For NbN (WC type), the pressure that gives a change in volume per atom of -2.61 %, within 0.10 %, is sought with PBE calculations in CP2K 2026.2. Runs can be made at 3, 6, 9 and 12 GPa and at no other settings.

At 3 GPa, the result is -0.93 %. The first run used the extreme setting and gave a value that is too high, so only settings on one side remain. The next is 9 GPa, which gives -2.66 %. That is close enough to -2.61 %, within tolerance, so no further run is made. By interpolation, about 8.83 GPa would give exactly -2.61 %.